To find at which pressure the lattice parameter a of BPO4 (I-4) comes to 3.92 Å, within 0.02 Å, we ran calculations with PBEsol in Quantum ESPRESSO. Runs are possible at 0, 4, 8 and 16 GPa and at no other setting.

At 4 GPa, the first calculation gives 4.24 Å. With the result too high, the choice of the next setting follows from the fact that pressure usually shortens the lattice parameters. Running 8 GPa gives 4.12 Å. Drawing a straight line through the last two results gives about 14.7 GPa for the target. The closest setting that can be run is 16 GPa. It gives 3.93 Å. The value falls within the tolerance of the target, which completes the search in three runs.